Tuning the longitudinal speed of sound of ScAs (rock salt) by share of Sc replaced by La

We search for the share of Sc replaced by La that brings the longitudinal speed of sound of ScAs (rock salt) to 5.293 km/s ± 0.060 km/s, using PBEsol in Quantum ESPRESSO. No settings other than 0, 25, 50 and 100 % can be run.

The search begins at 50 %, with a result of 4.928 km/s. This is too low, and one run does not show which way to go. A second run at 100 % gives 4.525 km/s.

A straight line through the two latest results crosses the target at roughly 5 %. With 0 % as the nearest available setting, the run gives 5.808 km/s. The target lies between the results at 0 % and 50 %, so the next run is at 25 %, between them. It gives 5.254 km/s. This is within the tolerance, so the search ends after four runs.